Screening crystals of four elements for a target minimum direct gap

Among 12 crystals of four elements, we look for a minimum direct gap of 5.949 eV, within 0.200 eV, and run PBE0 in the unnamed plane-wave code on one candidate at a time. A relaxation with r2SCAN precedes these calculations and fixes the structures.

The table lists the mean atomic mass of each candidate, which is already known.

| candidate | structure | mean atomic mass (u) |
|---|---|---|
| In2Au2SeS3 | C2 | 100 |
| YSc2InN4 | I4/mmm | 44 |
| Ba3Ti2SnO9 | Cmmm | 51 |
| NbGa2SbO8 | Cm | 40 |
| Sc2TaBiO8 | I-4 | 51 |
| NbIn2SbO8 | Cm | 48 |
| GeBi2Te2S2 | I-4m2 | 116 |
| Sr2GaSbO6 | I4/m | 46 |
| YSc2Ga2N5 | Imm2 | 39 |
| ZnCdSeS | Pmm2 | 72 |
| NbAl2SbO8 | Cm | 33 |
| CdHgSeS | Pmm2 | 106 |

Among crystals of four elements, a higher mean atomic mass mostly goes with a smaller minimum direct gap, according to earlier results. The search uses this to pick the next candidate.

We begin with Ba3Ti2SnO9, which gives 4.595 eV. Since the value lies below the target, we choose a lower mean atomic mass and calculate YSc2Ga2N5 (39 u), which gives 2.804 eV. The result for YSc2Ga2N5 moves away from the target, against the rule of thumb, so the mean atomic mass is not all that counts. The search goes on. Since the value lies below the target, we choose a lower mean atomic mass and calculate NbAl2SbO8 (33 u), which gives 5.838 eV. With this result the search finds its crystal and stops after three runs.